At which share of Se replaced by Te does the longitudinal speed of sound of MgSe (rock salt) reach 4.49 km/s, within 0.02 km/s? We answer this with PET-OMat-S calculations in UPET. The available settings are 0, 16.7, 66.7, 83.3 and 100 %. Runs at any other setting are not possible.

We begin with 16.7 % and obtain 5.00 km/s. Too high. With only one point, the direction is unclear. A run at 66.7 % gives 4.54 km/s.

This is closer, but still short of the target. The next run is at 83.3 %, further on. The result is 4.46 km/s. So none of the available settings works. The results for the neighbours 66.7 % and 83.3 % enclose 4.49 km/s, yet both lie outside the tolerance. The nearer one is 83.3 %, with 4.46 km/s. A straight line through both results reaches 4.49 km/s near 77 %.